# Matching a target density within crystals of two elements

To find which of 11 crystals of two elements has a density of 4.213 g/cm³ within 0.500 g/cm³, candidates are calculated one at a time with PBEsol in VASP 6.6.1.

For each candidate, the mean atomic mass is already known:

| candidate | structure | mean atomic mass (u) |
|---|---|---|
| YF3 | P-3m1 | 36 |
| WN | WC type | 99 |
| Ti2Al3 | R-3m | 35 |
| BaF2 | P-62m | 58 |
| AlCu2 | Cmcm | 51 |
| Al6Re | Cmcm | 50 |
| AuPt2 | I4/mmm | 196 |
| PdO2 | rutile | 46 |
| Au3Pd | Pmmn | 174 |
| LiTl | Fd-3m | 106 |
| Bi4Se3 | R-3m | 153 |

In earlier results for crystals of two elements, mean atomic mass and density have mostly risen together, a higher mean atomic mass going with a higher density. This helps decide which candidate to try.

The calculation for WN, the first candidate, gives 16.261 g/cm³.

To bring the value down, a crystal with a lower mean atomic mass is chosen: YF3, at 36 u. It gives 4.213 g/cm³.

This meets the target: YF3 gives 4.213 g/cm³. In all, two runs were needed.